At which biaxial strain in the (001) plane does the density of ZnTe (zinc blende) come to 5.694 g/cm³, within 0.006 g/cm³? Calculations with PBEsol in VASP are used to answer this. Calculations are available only at the following settings: 0, +0.8, +1.6 and +2.4 %.

The search begins at +1.6 %, which gives 5.659 g/cm³. As the result to date is too low, and because stretching a crystal usually lowers its density, the search moves to 0 %. This gives 5.735 g/cm³. A linear estimate based on the last two runs gives about +0.86 %. Taking the nearest available setting, +0.8 %, the result is 5.696 g/cm³. That is close enough to 5.694 g/cm³, and no further runs are made. In total three runs were needed.